Which of these 14 crystals of four elements has a band gap of 4.6 eV? We accept anything within 0.2 eV and check candidates one by one with HSE06 calculations in VASP 6.6.1. The crystal structures were relaxed beforehand with PBEsol, and these calculations start from those structures. For every candidate we already know the mean atomic mass, listed below.

| candidate | structure | mean atomic mass (u) |
|---|---|---|
| MgCd4Se4S | Imm2 | 82.19 |
| Na3LiV4O12 | C2 | 23.58 |
| YAlInN3 | P3m1 | 45.45 |
| LiInW2O8 | P2 | 51.45 |
| Ga2InSbAs2 | I-4m2 | 87.64 |
| SrZrSeO2 | P4/mmm | 57.96 |
| AlIn3Sb2P2 | R3m | 84.61 |
| Rb4TiPtCl12 | P-3m1 | 56.12 |
| SiGe2SnO8 | Pm | 35.00 |
| ScAlIn2N4 | Pm | 44.70 |
| MgZn2TeS2 | P3m1 | 57.80 |
| Cr2CuTe2S2 | Cm | 69.55 |
| HfTiPb2O6 | Imm2 | 73.68 |
| AlIn2BN4 | Pm | 40.43 |

Among crystals of four elements, earlier results show that a higher mean atomic mass mostly comes with a smaller band gap. This guides which candidate we try next. First up is Rb4TiPtCl12, with a band gap of 3.3 eV. This is below the target. The next crystal is ScAlIn2N4, whose mean atomic mass of 44.70 u is lower. It gives 2.1 eV. That went the wrong way: ScAlIn2N4 took us away from the target. The mean atomic mass is only a rough guide. As the result falls short of the target, Na3LiV4O12, with a lower mean atomic mass of 23.58 u, is calculated next and gives 4.7 eV. That settles it: this is the crystal we were looking for, found after three runs.